I wanted to find the strain along [001] under uniaxial stress at which LiF (rock salt) has a uniaxial stress of 0.321 GPa, give or take 0.080 GPa, and used PBE in Quantum ESPRESSO to get there. Keep in mind that I can only compute at -1, -0.5, +0.5 and +1 %.

My first run was at −0.5 %, which gives −0.452 GPa. The current value is too low. I went to +1 % because more stretching needs more tensile stress, and that run returned 0.748 GPa.

Linearly, the last two runs point to about +0.47 %. I used +0.5 %, the nearest available setting, which comes out at 0.373 GPa. With 0.373 GPa at +0.5 %, the target of 0.321 GPa is met after three runs.